Screening crystals that contain titanium for a given density

This section looks for a density of 9.51 g/cm³, within 0.20 g/cm³, among 15 crystals that contain titanium. We compute the density of each candidate separately, with PBE in the unnamed plane-wave code. The mean atomic mass of each candidate is already known. The table lists it.

```
candidate           mean atomic mass (u)
TiAlRu2 (Heusler)                   69.2
Li2TiCoO4 (P-1)                     23.1
Ti3Co2NiSi2Ge (Pm)                  49.9
TiNbSiGe (Cm)                       60.4
TiTaN2 (Pmm2)                       64.2
TiGe (P6_3/mmc)                     60.2
Zr3TiO8 (I-42m)                     37.5
Hf2TiMoSi4 (Pmm2)                   76.6
LaY2TiO6 (P3m1)                     46.1
TiAl2CoPt2 (Amm2)                   91.8
TiNb5AlRu7 (Amm2)                   89.1
TiAu2MoO6 (P4/mmm)                  63.4
Y4Ti3NiO12 (P-1)                    37.5
Ti6WMoC2N2 (C2)                     51.6
Y2TiNiO6 (P2_1/c)                   38.0
```

The choice follows a trend seen in earlier results for crystals that contain titanium. Those with a higher mean atomic mass mostly have a higher density. We start with TiAl2CoPt2. The calculated density is 10.67 g/cm³. This is too high. So a crystal with a lower mean atomic mass is next: Hf2TiMoSi4, with a mean atomic mass of 76.6 u. It gives 7.78 g/cm³. The last two results define a straight line. It meets the target at a mean atomic mass of about 85.7 u. TiNb5AlRu7, at 89.1 u, is nearest among those left. It yields 9.56 g/cm³. This meets the target of 9.51 g/cm³, so the search ends here.